The biaxial strain in the (10-10) plane is adjusted until the band gap of CuCSN (R3m) lies within 0.01 eV of 3.35 eV. Each run uses HSEsol as implemented in VASP. Structural relaxation preceded these calculations and was done with HSE06. Each calculation must use one of the settings -3, -2, -1 and 0 %. Settings outside this list are not available.

At 0 %, the result is 3.42 eV. The first run was made at an extreme setting. Its result was too high. This left only the settings on one side as candidates. The next choice was -2 %, which gave 3.26 eV.

Following a straight line through the two latest results, the target should lie near -0.9 %. The run is made at -1 % and yields 3.35 eV. The target was 3.35 eV, and this result lies within the tolerance. The search therefore ends.